Searching among crystals that contain aluminium for a crystal with a target formation energy

The formation energy is to be calculated with vdW-DF-cx in SIESTA, one crystal at a time, until one of 13 crystals that contain aluminium is found with a value of −2.883 eV/atom, within 0.100 eV/atom.

The mean nearest-neighbour distance of each candidate is known from earlier calculations and is listed in the table below.

| candidate | structure | mean nearest-neighbour distance (Å) |
|---|---|---|
| Al3PN2 | P3m1 | 1.981 |
| AlFeBi2O6 | C2/m | 2.003 |
| Al2GaInO6 | R3 | 1.935 |
| Al2NiRu | P4/mmm | 2.546 |
| Al2PN | R3m | 2.044 |
| Nb2Al3Ni | P6_3/mmc | 2.562 |
| AlIrBi2O6 | P4/mmm | 2.079 |
| YAlO3 | R-3c | 1.964 |
| Al4SnC2 | R3m | 2.167 |
| AlCuS2 | I-42d | 2.290 |
| CrAlC | R-3m | 2.159 |
| AlAgNCl | R3m | 2.086 |
| NbAlO4 | P2_12_12 | 1.925 |

Earlier results for crystals that contain aluminium show that those with a larger mean nearest-neighbour distance mostly have a higher formation energy. This guides the choice of the next candidate.

AlFeBi2O6 is calculated first, and its formation energy is −1.769 eV/atom. The result lies above the target, which points to a smaller mean nearest-neighbour distance. The next candidate is NbAlO4, with 1.925 Å, and it gives −2.949 eV/atom. The deviation is within the tolerance. The crystal sought has therefore been found after two runs.